## NbGaSe4 (P2/m): density against biaxial strain in the (100) plane

At which biaxial strain in the (100) plane does the density of NbGaSe4 (P2/m) reach 5.918 g/cm³, within 0.006 g/cm³? Calculations with PBE+D3(BJ) in VASP answer this. We can run at -0.8, 0, +0.8 and +1.6 %. No other settings are possible.

The first run, at 0 %, gives 5.997 g/cm³. So far the result is too high. Since stretching a crystal usually lowers its density, the next run uses +1.6 %. The result is 5.916 g/cm³. The target of 5.918 g/cm³ is reached at +1.6 %, where the value is 5.916 g/cm³. Interpolated, the point where the value equals 5.918 g/cm³ lies near +1.560 %.